A search of crystals of space group Ccce for a given maximum zone-centre phonon frequency without LO shift

The question to be answered is which of 8 crystals of space group Ccce has a maximum zone-centre phonon frequency without LO shift of 339.4 cm⁻¹, within 8.0 cm⁻¹. The maximum zone-centre phonon frequency without LO shift is calculated for one candidate at a time with PET-OMat-S in UPET 0.3.1.

For each candidate, the volume per atom has been calculated previously. These values are collected in the table.

```
candidate  volume per atom (Å³)
Al4Cu                    16.945
Al4Pd                    17.667
CuSn4                    25.024
Al4Pt                    17.847
In4Ni                    23.324
AuSi4                    16.447
Mg4Pd                    22.363
PdSb4                    25.385
```

The selection is guided by earlier results for crystals of space group Ccce, in which a larger volume per atom mostly accompanies a lower maximum zone-centre phonon frequency without LO shift. The search is begun with AuSi4, for which 369.9 cm⁻¹ is obtained. As the result is too high, Al4Pt is taken next, its volume per atom of 17.847 Å³ being larger. The calculation gives 338.8 cm⁻¹. Since the target of 339.4 cm⁻¹ is met within the tolerance, this crystal is taken as the answer.